This search goes through 11 crystals that contain hafnium, calculating one density at a time with AM05 in SIESTA, until one comes within 0.30 g/cm³ of 6.13 g/cm³. The table below lists the mean atomic mass of each candidate, which is already known.

```
candidate    structure  mean atomic mass (u)
HfInCu2        Heusler                105.10
Hf3WSi2             C2                129.25
ZrHfC2        I4_1/amd                 73.43
Hf2Cu           I4/mmm                140.18
HfCoSi2Ge2         R3m                 73.14
HfWO5             I4mm                 63.19
HfSiGe2O8         P3m1                 39.99
HfTiNbN3          P3m1                 60.21
ZrHfTiMoSi8         P2                 53.18
Hf4CN            I-4m2                123.33
Zr3HfO8             P1                 48.35
```

For crystals that contain hafnium, a higher mean atomic mass has mostly gone together with a higher density in earlier results, and this helps us decide which candidate to try.

We begin with HfCoSi2Ge2. Its density comes out as 7.65 g/cm³. Too high. The next choice is ZrHfTiMoSi8, with a lower mean atomic mass of 53.18 u, and it yields 6.04 g/cm³. That is close enough to 6.13 g/cm³, and the search among the crystals is complete.